## Adjustment of biaxial strain in the (0001) plane to a target mean nearest-neighbour distance in MnFeNi9Pt (P3m1)

We determine the biaxial strain in the (0001) plane for which the mean nearest-neighbour distance of MnFeNi9Pt (P3m1) comes to 2.4479 Å, within 0.0020 Å, by a sequence of calculations with PBEsol in VASP 6.6.1. At settings other than -2.4, -1.6, -0.8 and 0 %, no runs could be done.

The calculation at 0 % serves as a starting point and gives 2.4637 Å. The current result is too high, and stretching a crystal usually moves its atoms apart. This fixes the side on which the next setting is chosen. At -0.8 % the calculation gives 2.4582 Å.

A linear estimate from the last two results places the target near -2.30 %. The run is made at -2.4 %, the closest available setting, and yields 2.4307 Å. A straight line through the last two runs reaches the target at about -1.40 %. The nearest available setting is -1.6 %, which gives 2.4478 Å. This lies within the tolerance, and the search ends after four runs.